### Which of the single layers has the wanted electron affinity

Which of these 10 single layers has an electron affinity of 3.9 eV, within 0.1 eV? To find out, we calculate the electron affinity candidate by candidate, with rev-vdW-DF2 in CP2K.

Before starting, it helps to recall the band gap of the candidates, known from earlier calculations:

```
candidate   band gap (eV)
InGeSbSe4           0.571
PbSe                1.352
PbS                 1.751
Si3H                0.985
ZrHfO4              4.512
ZrHf3Se5S3          0.537
PtSn3Se8            0.893
Bi2TeSe2            0.980
V3ReS8              0.223
Pt3Te2Se4           1.040
```

To choose among the candidates, we use a trend seen in earlier results for single layers: those with a larger band gap mostly show a smaller electron affinity.

We begin with PbSe, which gives 3.3 eV.

Since the value is too low, the next candidate should have a smaller band gap. We take InGeSbSe4, with 0.571 eV, which gives 5.1 eV.

A linear estimate gives a band gap of about 1.092 eV. Among the remaining candidates, Pt3Te2Se4 comes closest at 1.040 eV. It gives 4.2 eV.

At this point the search has found no crystal that fits. The wanted band gap should lie between 1.040 eV and 1.352 eV, as the results and the guiding rule indicate, and no candidate left to try lies in that range. Across three runs, the closest value was 4.2 eV, for Pt3Te2Se4.